This search goes through 12 crystals of two elements to find one with a density of 7.5 g/cm³, within 0.3 g/cm³. Candidates are calculated one by one with PBE, using VASP 6.6.1.

Below, the candidates are listed together with their mean atomic mass, which is known beforehand.

```
candidate	mean atomic mass (u)
Ca2H3 (P6/mmm)	16.64
Si5S (P-62m)	28.75
SiGe5 (P-3m1)	65.21
Sc3W (P-6m2)	79.68
GeSn2 (P-3m1)	103.35
Hf3H4 (P4/mmm)	77.07
LuH4 (Im-3m)	35.80
BTe (rock salt)	69.20
Al6N (Im-3m)	25.13
Na3Nb (Cu3Au type)	40.47
NaH3 (C2/c)	6.50
WSi2 (CdI2 type)	80.00
```

To decide which candidate to try, we use what is known about crystals of two elements. Earlier results show that those with a higher mean atomic mass mostly have a higher density. Candidate 1 is SiGe5, with a calculated density of 4.6 g/cm³. The value is short of the target, so a crystal with a higher mean atomic mass comes next. For WSi2, with 80.00 u, the result is 9.0 g/cm³. From the last two results, a straight line points to a mean atomic mass near 74.96 u. Hf3H4 is nearest among those left, with 77.07 u, and gives 8.7 g/cm³. This is too high, so the next candidate should have a lower mean atomic mass. We take BTe, whose mean atomic mass is 69.20 u. It gives 7.0 g/cm³. The search stops after four runs without a result. According to the results so far and the guiding rule, the mean atomic mass of the wanted crystal should lie between 69.20 u and 77.07 u. No candidate left untried lies within this interval. The closest value came from BTe: 7.0 g/cm³.